Dependence of the transverse speed of sound of SrSe (rock salt) on share of Sr replaced by Ca

Calculations with PBEsol, carried out in VASP 6.6.1, are used to find the share of Sr replaced by Ca that brings the transverse speed of sound of SrSe (rock salt) to 2.569 km/s, within 0.020 km/s. Runs exist for 0, 25, 75 and 100 % only.

The search begins at 100 %, with a result of 2.983 km/s.

Too high a value at the very first setting, which lies at one end of the range, leaves settings on one side only. Of these, 25 % is tried next and gives 2.605 km/s.

The last step went the right way but not far enough, so the next run goes further, to 0 %. It gives 2.511 km/s.

The target of 2.569 km/s lies between the results for the neighbouring settings 0 % and 25 %, but neither result is within the tolerance. The closest is 25 %, with 2.605 km/s. A straight line between the two results reaches the target at about 15 %.